The aim was to find which of 11 crystals that contain yttrium had a mean nearest-neighbour distance of 2.43 Å, within 0.03 Å. The mean nearest-neighbour distance was calculated for one candidate at a time with MACE-MPA-0 in MACE 0.3.16. Known values of the mean atomic mass for the candidates were as follows.

<table>
<tr><th>candidate</th><th>mean atomic mass (u)</th></tr>
<tr><td>YGe (Cmcm)</td><td>80.8</td></tr>
<tr><td>LaYRu6Sn4 (P6/mmm)</td><td>109.1</td></tr>
<tr><td>YInO3 (R3c)</td><td>50.3</td></tr>
<tr><td>YScB2O6 (R-3)</td><td>25.1</td></tr>
<tr><td>Ba2YRuO6 (Fm-3m)</td><td>56.1</td></tr>
<tr><td>YSc3Al2O9 (P3m1)</td><td>28.1</td></tr>
<tr><td>YSc2AlGaInN6 (C2)</td><td>39.5</td></tr>
<tr><td>CaYAgGe (C2/m)</td><td>77.4</td></tr>
<tr><td>YRe2GeC (Cmcm)</td><td>109.2</td></tr>
<tr><td>Y6ScBN8 (P2/m)</td><td>43.8</td></tr>
<tr><td>Y3BiSeSO4 (Amm2)</td><td>65.1</td></tr>
</table>

Earlier results for crystals that contain yttrium showed that those with a higher mean atomic mass mostly had a larger mean nearest-neighbour distance. This trend guided the choice of candidates.

The first candidate was YGe, with a calculated mean nearest-neighbour distance of 2.84 Å.

Too high. A lower mean atomic mass was sought, and YInO3, at 50.3 u, gave 2.18 Å.

A straight line through the two latest results set the target near a mean atomic mass of 61.9 u, so Y3BiSeSO4, at 65.1 u, was calculated next. It gave 2.45 Å.

After three runs, Y3BiSeSO4 gave 2.45 Å, meeting the target of 2.43 Å.